## Choosing the biaxial strain in the (110) plane that gives Al2Cu (I4/mcm) a target mean nearest-neighbour distance

We search for the biaxial strain in the (110) plane that gives Al2Cu (I4/mcm) a mean nearest-neighbour distance of 2.531 Å within 0.002 Å. The mean nearest-neighbour distance is calculated with PBEsol in the unnamed plane-wave code. Only the settings 0, +1, +2 and +3 % are available for calculation.

At 0 %, the first run yields 2.506 Å. The last result was too low. The relevant physical fact is that stretching a crystal usually moves its atoms apart. Accordingly, +1 % was chosen next. This run gave 2.519 Å. A straight line through the last two runs reaches the target at about +1.9 %. The nearest available setting is +2 %, which gives 2.530 Å. The deviation from 2.531 Å is within the tolerance. In total, the search took three runs.